Adjusting the biaxial strain in the (0001) plane to obtain a target mean nearest-neighbour distance for BaW6O18 (P6mm)

To locate the biaxial strain in the (0001) plane giving a mean nearest-neighbour distance of 1.89 Å (within 0.01 Å) for BaW6O18 (P6mm), a series of PET-MAD-S 1.6 calculations was run in UPET 0.3.1. The grid of settings comprised -3, -1.5, 0 and +1.5 % only.

A first calculation was made at +1.5 % and gave 1.95 Å. The result was too high. It is known that stretching a crystal usually moves its atoms apart. The search therefore moved to 0 %, and this run gave 1.94 Å.

The change was in the right direction but insufficient. Continuing to -1.5 % gave 1.93 Å. The last step had moved in the right direction but not far enough, so the next run was made further on, at -3 %. It gave 1.89 Å. With this result inside the tolerance, the search ended.

For reference, the runs were collected in the table below, arranged in the sequence in which they were made.

```
strain (%)  mean nearest-neighbour distance (Å)
1.5                                        1.95
0                                          1.94
-1.5                                       1.93
-3                                         1.89
```